Crystals of two elements selected by their maximum zone-centre phonon frequency without LO shift

The aim is to find, among 8 crystals of two elements, a crystal with a maximum zone-centre phonon frequency without LO shift of 401.1 cm⁻¹, allowing 10.0 cm⁻¹. Calculations with LDA in SIESTA 5.4.2 are done for one candidate after another.

Earlier calculations give the volume per atom of each candidate, as listed in the following table.

```
candidate           volume per atom (Å³)
ZrSe2 (CdI2 type)                  23.73
InAg3 (Cu3Au type)                 17.35
Al3Pt2 (P-3m1)                     15.69
CoSi2 (fluorite)                   12.29
GeO2 (CdI2 type)                   10.56
BN (Fmm2)                           8.58
ScGe (rock salt)                   19.72
YS (rock salt)                     19.93
```

Within crystals of two elements, earlier results link a larger volume per atom to a lower maximum zone-centre phonon frequency without LO shift in most cases, which offers a guide for the search.

A first calculation on ZrSe2 yields 252.4 cm⁻¹. As the value is too low, the next candidate should have a smaller volume per atom. For YS, with 19.93 Å³, the calculation gives 310.3 cm⁻¹. The last two results, joined by a straight line, point to a volume per atom of about 13.97 Å³. We take CoSi2, whose volume per atom of 12.29 Å³ is closest, and obtain 351.2 cm⁻¹. That falls short of the target, which points to a smaller volume per atom. The next candidate is GeO2 (10.56 Å³), and it yields 601.1 cm⁻¹. The search can be summarised briefly. Its guiding rule and the values found so far indicate a volume per atom between 10.56 Å³ and 12.29 Å³ for the wanted crystal. No candidate left to try has a value in that window, and so the search concludes without a result. Across the four runs, the value nearest the mark was 351.2 cm⁻¹, obtained for CoSi2.